Selecting among crystals of space group R3m by volume per atom

The question here is which of 9 crystals of space group R3m has a volume per atom of 12.97 Å³, within 0.70 Å³, with the volume per atom calculated for one candidate at a time at the PBE level in CP2K. The mean atomic mass of every candidate is already known and is listed in the following table.

\begin{tabular}{lr}
\hline
candidate & mean atomic mass (u) \\
\hline
Zr2Si3Ge3C2 & 50.86 \\
CdPbTeSe & 131.55 \\
ZrVSiN & 46.06 \\
HfMoC2 & 74.62 \\
TiNb3WC5 & 57.05 \\
Ta2Nb2SiC3 & 76.48 \\
GeSnTeS & 87.75 \\
VSiC2 & 25.76 \\
Ga3In2As4N & 75.25 \\
\hline
\end{tabular}

Earlier results for crystals of space group R3m point to a common trend: where the mean atomic mass is higher, the volume per atom is mostly larger as well. This relation guided the choice of candidates.

1. The search starts with VSiC2, for which the calculation gives 11.03 Å³.
2. Since the target is undershot, the next candidate is ZrVSiN, whose mean atomic mass is higher at 46.06 u, and it returns 13.65 Å³.

This crystal is therefore the one that was sought, and the search ended there.